Matching a target surface energy within films that contain zinc

We screened 11 films that contain zinc for a surface energy of 0.541 J/m², within 0.050 J/m², by calculating one candidate at a time with PET-OMat-S+D3(BJ) in UPET 0.3.1. Values of the mean nearest-neighbour distance from earlier calculations were available for all candidates and are given below.

| candidate | crystal structure | film | mean nearest-neighbour distance (Å) |
|---|---|---|---|
| ZnCd2S3(100) | C2 | 6.0 Å | 2.36 |
| ZnSnSb2(110) | I-42d | 6.8 Å | 2.70 |
| Zn4CdSe5(100) | I-4m2 | 4.0 Å | 2.41 |
| ZnHg4Te5(11-20) | R3m | 9.1 Å | 2.73 |
| HgZnTe2(11-20) | R3m | 4.4 Å | 2.64 |
| Zn3CdS4(11-20) | P3m1 | 7.8 Å | 2.31 |
| ZnHgS2(11-20) | P3m1 | 7.9 Å | 2.35 |
| MgZn3O4(010) | Amm2 | 4.0 Å | 1.93 |
| Mg2Zn4Te3S3(010) | Cm | 12.4 Å | 2.40 |
| Zn2HgTe3(11-20) | P3m1 | 4.4 Å | 2.62 |
| ZnGeN2(11-20) | R3m | 8.1 Å | 1.86 |

Candidates were chosen according to earlier findings for films that contain zinc, in which a larger mean nearest-neighbour distance mostly accompanied a lower surface energy.

1. The first candidate was HgZnTe2(11-20), with a calculated surface energy of 0.287 J/m².
2. To raise the result, we selected Zn4CdSe5(100), whose mean nearest-neighbour distance of 2.41 Å was smaller, and obtained 0.441 J/m².
3. A linear estimate based on the last two results gave a mean nearest-neighbour distance of about 2.26 Å. The candidate Zn3CdS4(11-20), with 2.31 Å, was closest and resulted in 0.568 J/m².

This crystal was therefore identified as the one sought, and the search ended after three runs.